Screening crystals of space group Cm for a target band gap

This search covers 13 crystals of space group Cm. The target band gap is 0.86 eV, within 0.10 eV. Candidates are calculated one after the other with TASK in GPAW. These calculations start from structures relaxed with another method, PBE.

The mean atomic mass is already known for each candidate:

```
candidate   mean atomic mass (u)
Cd5Pb3Te8                  137.8
GaInAsP                     72.6
InGe2SbTe5                 113.3
GaInSbAs                    95.3
AlGaO3                      28.9
Mg3HgS4                     50.2
Al2Ga2AsP3                  45.2
Ge2Sn2Te3S                  99.7
Ga7Sb3P4                    69.8
GaInO3                      46.5
Ge3Sn2Te5                  109.3
Cd5Hg3Te8                  136.5
Zn3CdO4                     46.6
```

The choice uses a trend seen before in crystals of space group Cm. Crystals of this kind with a higher mean atomic mass mostly have a smaller band gap. First candidate: Ge3Sn2Te5. Its band gap comes out at 0.60 eV. This is too low. The next choice is Ge2Sn2Te3S, whose mean atomic mass is lower, at 99.7 u. It gives 0.94 eV. This is the crystal we were looking for. No further candidate is needed.